At which pressure does the density of Ti2Al3Co (P4mm) reach 4.54 g/cm³, within 0.02 g/cm³? We answer this with PBEsol calculations in GPAW 26.7.0. The available settings are 0, 2.5, 5 and 7.5 GPa. Runs at any other setting are not possible.

At 0 GPa, the first run gives 4.51 g/cm³.

With the value too low, and knowing that pressure raises the density, we choose 2.5 GPa. This run gives 4.60 g/cm³. We end with the pair 0 GPa and 2.5 GPa. They are neighbours, and their results lie on either side of 4.54 g/cm³. Neither is within the tolerance. The closer one is 0 GPa, at 4.51 g/cm³. Along a straight line between the two results, the target would be reached at about 0.8 GPa.